A target effective hole mass among crystals of space group I-4

PBE calculations in Quantum ESPRESSO are run on 8 crystals of space group I-4, one at a time, until one shows an effective hole mass of 3.3 mₑ within 0.1 mₑ.

The band gap of every candidate is known from earlier calculations and listed below.

```
candidate   band gap (eV)
VBi2SbO8            2.389
LiZnAsO4            3.061
VBi2PO8             2.345
VBi2AsO8            2.450
MgZnCd2Te4          1.095
MgZnCd2Se4          1.099
Al2CuAgS4           1.558
CsLiTeO4            2.897
```

The choice follows a trend from earlier results for crystals of space group I-4: where the band gap is larger, the effective hole mass is mostly larger as well.

The first candidate is CsLiTeO4, with an effective hole mass of 2.9 mₑ. The value is too low. Moving to a larger band gap, we take LiZnAsO4, whose band gap is 3.061 eV, and obtain 3.3 mₑ. The search ends with LiZnAsO4, which gives 3.3 mₑ.